This section finds the biaxial strain in the (0001) plane that gives ZnS (P6_3mc) a mean nearest-neighbour distance of 2.3083 Å. The tolerance is 0.0020 Å. PBEsol calculations in VASP 6.6.1 are used. Calculations can be done at -2, -1, 0, +1 and +2 % only.

The first run, at 0 %, gives 2.3198 Å. The value so far is too high. Since stretching a crystal usually moves its atoms apart, the next setting is −2 %. It gives 2.2969 Å.

A linear estimate from the last two runs puts the target near −1.0 %. We run at −1 %, the closest setting, and get 2.3083 Å. That is close enough to 2.3083 Å. No further runs are needed.